**Nb (bcc): setting in-plane stress by biaxial strain in the (001) plane**

Goal: find the biaxial strain in the (001) plane at which the in-plane stress of Nb (bcc) reaches -1.176 GPa, within 0.300 GPa. Calculations with PET-OMAD-S in UPET. Only -1.5, -0.75, +0.75 and +1.5 % are open for calculation.

Run 1: +0.75 %, result 1.200 GPa. As more stretching needs more tensile stress, a value that is too high calls for a step toward -1.5 %. That run gives -2.677 GPa. Straight-line estimate: -0.63 %. Next run at -0.75 %, the nearest available, returns -1.245 GPa. Close enough to the target of -1.176 GPa. Search finished.